Target: a band gap of 3.34 eV, within 0.20 eV, among 9 crystals that contain germanium. Each candidate is calculated in turn using GLLB-SC in GPAW. All structures were relaxed with r2SCAN before these calculations.

The table gives the known mean atomic mass for every candidate.

```
candidate,structure,mean atomic mass (u)
Si6GeSn,Cm,44.98
HfTiGe2O8,C2/m,41.63
Si3Ge4Sn,Pmm2,61.69
SrGe6N8,Imm2,42.36
Si2GeC,I-42d,35.20
Si8Ge7C,C2,46.57
Zr2SiGeO8,Cm,34.26
CsGeCl3,R3m,62.38
Si5Ge6Sn,Pm,57.91
```

For crystals that contain germanium, earlier data link a higher mean atomic mass to a smaller band gap in most cases, and this steers the selection.

Candidate one is Si8Ge7C: 0.73 eV. The result falls short, so a lower mean atomic mass is tried: Zr2SiGeO8, at 34.26 u, gives 6.15 eV. A linear estimate from the last two results places the target near a mean atomic mass of 40.64 u. The closest remaining candidate is HfTiGe2O8, at 41.63 u, which gives 3.52 eV. This crystal is the one sought, and the search ends.